## Which biaxial strain in the (010) plane gives ZrMo2O8 (C2/c) the wanted strain normal to the plane

The question is at which biaxial strain in the (010) plane the strain normal to the plane of ZrMo2O8 (C2/c) reaches 4.37 %, within 0.40 %. I answered it with vdW-DF-cx calculations in SIESTA 5.4.2. Settings other than -3, -1.5, +1.5 and +3 % cannot be run.

I started at −1.5 %, which gives 2.04 %. The value so far is too low. Since a crystal that is stretched in a plane usually gets thinner across it, the next run was −3 %, which gave 4.49 %. This meets the target of 4.37 % within the tolerance, and the search stops after two runs.